A band gap of 0.45 eV, within 0.07 eV, is the target for a search among 10 crystals of space group Immm. The calculations use PBEsol in GPAW, one candidate after another. All structures come from an earlier relaxation with PBE. The table lists the known mean atomic mass of every candidate.

```
candidate   mean atomic mass (u)
CuAgAu2Sn2                 133.8
TiSn3O8                     44.3
TiSi3O8                     21.7
Al2InN3                     35.1
TiGe3O8                     32.8
TaVB4                       45.9
Sc2AlN3                     26.5
ZrTaGe2                    104.4
InNi2Bi                    110.3
Hf2NbSe6                   102.6
```

The search is guided by a trend seen in earlier results for crystals of space group Immm: where the mean atomic mass is higher, the band gap is mostly smaller.

1. Starting with Hf2NbSe6, the result is 0.00 eV.
2. Too low, so the search moves to a lower mean atomic mass. The choice is TaVB4, with 45.9 u, which gives 0.00 eV.
3. This is too low, so the next candidate has a lower mean atomic mass: Sc2AlN3, at 26.5 u. It gives 0.44 eV.

Its result meets the target of 0.45 eV within the tolerance, and the search among the crystals ends.